**Required biaxial strain in the (0001) plane for a target band gap in MgGeN2 (R3m)**

For MgGeN2 (R3m), which biaxial strain in the (0001) plane gives a band gap of 0.18 eV within 0.02 eV? Calculations with BLYP in Quantum ESPRESSO 7.5 answer this. The crystal structures were relaxed beforehand with PBEsol. The calculations cover -1.6, -0.8, 0, +0.8 and +1.6 %. No other settings are available.

We begin at 0 % and get 0.36 eV. That is too high. One run does not show which way to go, so a second run is made at +1.6 %. It gives 0.19 eV. The result is close enough to 0.18 eV. The search ends here, after two runs.